### Which of the crystals that contain bismuth has the wanted maximum zone-centre phonon frequency without LO shift

Using SIESTA with PBEsol, the maximum zone-centre phonon frequency without LO shift is calculated for one of 11 crystals that contain bismuth after another, until one comes within 20.00 cm⁻¹ of 146.08 cm⁻¹.

From earlier calculations, the candidates have the following values of volume per atom.

```
candidate	structure	volume per atom (Å³)
CuBi	NiAs type	21.0
CaHgBi	half-Heusler	30.3
KRu2BiO6	P4/mmm	12.0
NiCu2Bi	Heusler	15.0
CaZn2BiSb	Pmmm	28.5
CaAuBi	half-Heusler	27.4
Ba2YBiO6	Fm-3m	16.0
SrBiAsO6	P312	14.6
LiIn2Bi	Heusler	26.6
ScGaBi2O6	R-3	12.7
NaBiBr2F2	P4mm	19.3
```

Among crystals that contain bismuth, a larger volume per atom has mostly gone with a lower maximum zone-centre phonon frequency without LO shift in earlier results. That is a useful guide for picking the next candidate.

First up is NiCu2Bi, with a result of 174.56 cm⁻¹.

Too high. Moving to a larger volume per atom, the next choice is Ba2YBiO6 (16.0 Å³), which yields 710.66 cm⁻¹.

Ba2YBiO6 breaks the rule of thumb, moving away from the target. So the volume per atom is only a rough guide, and the search goes on from here. To bring the value down, a crystal with a larger volume per atom is needed. CaHgBi, with a volume per atom of 30.3 Å³, gives 156.89 cm⁻¹.

The result falls within the tolerance, so this crystal is the answer and no more candidates need checking.